Exercise: tuning the mean nearest-neighbour distance of Hf2SiC (Pmmn) through the pressure

Problem: at which pressure does the mean nearest-neighbour distance of Hf2SiC (Pmmn) reach 2.321 Å, within 0.002 Å? We answer this with calculations using PET-OMat-S in UPET. The allowed settings are 0, 3, 6 and 12 GPa, and no others.

At 3 GPa, the calculation gives 2.331 Å.
Physics helps here: pressure usually brings the atoms closer together. The current value is too high. So we move to 12 GPa. Its result is 2.301 Å.
A straight line through the last two runs reaches the target at about 6.0 GPa. The nearest available setting is 6 GPa. It gives 2.320 Å.
This lies within the tolerance, so we are done.